### Finding a crystal with a chosen density among crystals of space group Pmmn

Among 10 crystals of space group Pmmn, we want one whose density comes to 4.8 g/cm³, within 0.5 g/cm³. The calculations use PET-OMAD-S in UPET 0.3.1, one candidate at a time.

We already have the mean atomic mass for all candidates, as listed here:

| candidate | mean atomic mass (u) |
|---|---|
| Sc4AlInN6 | 33.81 |
| HfNbO4 | 55.90 |
| HfNbN2 | 74.85 |
| HfTi3Si4 | 54.30 |
| InAu3 | 176.43 |
| Ni3Sn | 73.70 |
| GaAlP2 | 39.66 |
| CuIr | 127.88 |
| MgScTaAs | 81.28 |
| Ag3Sb | 111.34 |

Earlier results for crystals of space group Pmmn show that those with a higher mean atomic mass mostly have a higher density. We use this to guide our choice.

We begin with Ni3Sn, and the result is 9.9 g/cm³. Since the result is too high, the next candidate should have a lower mean atomic mass. We take Sc4AlInN6 (33.81 u) and get 5.1 g/cm³. This is the one we were after, with the target of 4.8 g/cm³ met, and the search ends after two runs.